Selecting a crystal by mean nearest-neighbour distance from crystals of space group Imm2

Among 10 crystals of space group Imm2, which one reaches a mean nearest-neighbour distance of 2.454 Å within 0.030 Å? PBEsol calculations in GPAW test one candidate at a time.

The table lists the known mean atomic mass of every candidate.

```
candidate	mean atomic mass (u)
AlCo2Cu2	54.4
NbWMo2	117.2
CsLiGe2	71.3
Ag2SnTe3	119.5
ZnCdCu2Ag2	86.8
YScAlN3	33.8
GaIn4SbAs4	95.0
Ge3C	57.5
In3AsP2	80.2
Ti2SiSnO8	30.9
```

Earlier results for crystals of space group Imm2 show that those with a higher mean atomic mass mostly have a larger mean nearest-neighbour distance. This guides the choice among the candidates.

For the first candidate, ZnCdCu2Ag2, the mean nearest-neighbour distance comes out as 2.605 Å. The value is too high. With a lower mean atomic mass of 80.2 u, In3AsP2 is next and gives 2.555 Å. By a linear estimate, the target lies at a mean atomic mass of about 66.9 u. The next candidate is CsLiGe2, nearest at 71.3 u, with a result of 2.700 Å. For CsLiGe2, the result moved the wrong way. The mean atomic mass is therefore not the only guide. To lower the result, a crystal with a lower mean atomic mass is taken: AlCo2Cu2 (54.4 u). Its result is 2.466 Å. Its result meets the target of 2.454 Å within the tolerance, and the search among the crystals ends.